For NaN3 (R-3m), the pressure is changed until the minimum optical phonon frequency is 143.38 cm⁻¹, within 1.00 cm⁻¹. All runs are done with PBEsol in SIESTA. Only the values 0, 3, 6 and 9 GPa can be sampled in the calculations.

We start at 0 GPa. The result is 135.86 cm⁻¹. Run one used the outermost setting, and the value came out too low. The remaining settings are all on one side. The search moved to 6 GPa. This run gave 154.97 cm⁻¹.

A straight line through the last two runs reaches the target at about 2.4 GPa. The nearest available setting is 3 GPa, which gives 143.33 cm⁻¹. This result lies close enough to the target of 143.38 cm⁻¹. The search stops after three runs.